Selection of a crystal by band gap from crystals that contain antimony

Calculations with PBEsol+D3 in GPAW 26.7.0 were made for one candidate after another, to find among 11 crystals that contain antimony one with a band gap of 1.482 eV within 0.060 eV. Before these calculations, all structures had been relaxed using PBE+D3(BJ). The table below gave the known mean atomic mass of each candidate.

\begin{tabular}{lrr}
\hline
candidate & structure & mean atomic mass (u) \\
\hline
Sb2Se3 & Pnma & 96 \\
SbI3F8 & P-1 & 55 \\
BiSbTeSe2 & C2/m & 123 \\
Sb4Se3S3 & Pmc2\_1 & 82 \\
Sb2Te3 & R-3m & 125 \\
Sb3As5O12 & P1 & 47 \\
GaSbTeSe2 & R3m & 95 \\
BiSb3Te5Se & Cm & 129 \\
BiSbSe3 & R-3m & 114 \\
BiSbTeSe2 & R3m & 123 \\
SbI3Cl5F3 & P1 & 61 \\
\hline
\end{tabular}

Since earlier results for crystals that contain antimony had mostly paired a higher mean atomic mass with a smaller band gap, this relation was used to pick the next candidate. The first candidate was BiSbSe3, with a band gap of 0.000 eV. This was too low, so a crystal with a lower mean atomic mass came next: SbI3Cl5F3, with 61 u. It gave 1.286 eV. A straight line through the last two results put the target at a mean atomic mass of about 53 u. Of the remaining candidates, SbI3F8 (55 u) came nearest and gave 1.494 eV. The result matched the target of 1.482 eV within the tolerance, so this crystal was the one sought.